Target: a bulk modulus of 61 GPa, within 6 GPa, among 12 crystals that contain indium. Candidates are computed one by one using r2SCAN+rVV10 in VASP. Each candidate's mean nearest-neighbour distance, from earlier calculations:

| candidate | structure | mean nearest-neighbour distance (Å) |
|---|---|---|
| InN | wurtzite | 2.1584 |
| In3As2P | I-4m2 | 2.5973 |
| In3AsP2 | P3m1 | 2.5613 |
| InN | zinc blende | 2.1614 |
| Y3InO | Pm-3m | 2.5750 |
| In4AsPN2 | P-42m | 2.3119 |
| InBi | zinc blende | 2.9139 |
| YAlIn2N4 | P2/m | 2.2053 |
| GaInSb2 | P4/mmm | 2.9363 |
| GaIn3N4 | P-43m | 2.0419 |
| InSiTe3 | P-31m | 2.5720 |
| Sc2GaInN4 | Cmmm | 2.1979 |

Earlier results for crystals that contain indium show that those with a larger mean nearest-neighbour distance mostly have a lower bulk modulus, which guides the choice. For Sc2GaInN4, the first candidate, the result is 205 GPa. Too high. Next is GaInSb2, with the larger mean nearest-neighbour distance of 2.9363 Å, giving 61 GPa. GaInSb2 meets the target with 61 GPa, after two runs.